# Searching crystals that contain aluminium for a chosen bulk modulus

The task is to find which of 14 crystals that contain aluminium has a bulk modulus of 54.36 GPa, to within 4.00 GPa. Calculations with MACE-MPA-0 in MACE 0.3.16 give the bulk modulus of one candidate at a time.

Previous calculations fix the volume per atom of every candidate. The table below gathers these results.

| candidate | structure | volume per atom (Å³) |
|---|---|---|
| AlGa4As4P | Imm2 | 23.0 |
| Al3P2N | Pm | 16.6 |
| Al9AgIrRu | P4mm | 14.9 |
| AlFeCo2 | P4/mmm | 11.7 |
| AlGa2In2N5 | Imm2 | 13.0 |
| Hf5Al2C3 | R-3m | 15.8 |
| Hf2Al3Pd | R-3m | 17.2 |
| HfNbAl4C6 | C2/m | 10.8 |
| AlGa3SbAs3 | P3m1 | 25.3 |
| Al7GaAg4 | R3m | 19.2 |
| AlInAs2 | R3m | 26.3 |
| La2Al8Mo | P4/mmm | 20.9 |
| LiAl2FeNi2 | Pm | 11.9 |
| Al4SbAs3 | P-43m | 24.7 |

Among crystals that contain aluminium, a larger volume per atom mostly goes with a lower bulk modulus, as earlier results show. The search uses this to pick candidates.

We begin with Al9AgIrRu and obtain 127.65 GPa.

The value lies above the target, and AlGa4As4P, with a larger volume per atom of 23.0 Å³, comes next. The calculation yields 72.57 GPa.

A straight line through the last two results puts the target at a volume per atom of about 25.7 Å³. Of the candidates left, AlGa3SbAs3 comes nearest with 25.3 Å³, and it gives 56.78 GPa.

This meets the target of 54.36 GPa, so this crystal is the one sought.